**Search among crystals that contain selenium for a target minimum direct gap**

Among 13 crystals that contain selenium, one with a minimum direct gap of 1.89 eV is sought. The tolerance is 0.05 eV. Candidates are calculated one after another with GFN1-xTB in tblite 0.8.0. Previous calculations provide the mean nearest-neighbour distance of all candidates. The table below lists them.

| candidate | mean nearest-neighbour distance (Å) |
|---|---|
| W3MoSe4S4 (Pm) | 2.46 |
| W2Mo2Se7S (Pm) | 2.52 |
| WMoSe4 (P-3m1) | 2.55 |
| W2Mo2TeSe7 (Pm) | 2.56 |
| W3MoSe2S6 (P3m1) | 2.44 |
| W4Se3S5 (P1) | 2.44 |
| WSeS (Pm) | 2.45 |
| W3MoSe4S4 (P3m1) | 2.47 |
| W4Se5S3 (Pm) | 2.46 |
| Zr3HfSe8 (P1) | 2.67 |
| ZrSe2 (I4_1/amd) | 2.62 |
| W2SeS3 (Pmc2_1) | 2.43 |
| WMo3TeSe7 (P3m1) | 2.57 |

Among crystals that contain selenium, a larger mean nearest-neighbour distance mostly goes with a smaller minimum direct gap. The search uses this to pick candidates. The first run is for W3MoSe2S6. It gives 0.85 eV. The result is too low. So the search turns to a smaller mean nearest-neighbour distance. The choice is W2SeS3, at 2.43 Å. Its result is 1.91 eV. This is within the tolerance. This crystal is the one sought.